**Picking a crystal by its minimum direct gap from crystals that contain magnesium**

Suppose we need a minimum direct gap of 3.8 eV, within 0.1 eV, and have 11 crystals that contain magnesium to choose from. Using HSE06@PBE in GPAW, we calculate the minimum direct gap of one candidate after another. The structures used here come from an earlier relaxation with r2SCAN, a different method. Here are the candidates with their known mean atomic mass:

```
candidate              structure  mean atomic mass (u)
MgZnCd2Se4                    Cm                  78.8
MgZn4O5                     Imm2                  36.6
Mg5PbSe3S3                    Cm                  55.2
LiMgAs              half-Heusler                  35.4
MgCdS2                       R3m                  50.2
CsMgF3          cubic perovskite                  42.8
MgZnO2                     P-3m1                  30.4
MgZnSe2                     P3m1                  61.9
Mg3ZnSi2Ge2O12                P1                  26.6
MgZn2O3                     Imm2                  33.8
Y2Mg3P4                    P-43m                  41.6
```

Earlier results for crystals that contain magnesium show that those with a higher mean atomic mass mostly have a smaller minimum direct gap. We use this to guide the choice.

Starting with MgZn4O5, we get a minimum direct gap of 2.9 eV.

Too low. We pick a crystal with a lower mean atomic mass, Mg3ZnSi2Ge2O12 (26.6 u), and get 5.3 eV.

A straight line through the last two results puts the target at a mean atomic mass of about 32.9 u. Of the crystals left, MgZn2O3 (33.8 u) comes nearest, and it gives 3.3 eV.

From the last two results, a linear estimate gives a mean atomic mass of about 32.0 u. We take MgZnO2, the nearest remaining crystal at 30.4 u, and get 3.8 eV.

This is the crystal we were looking for.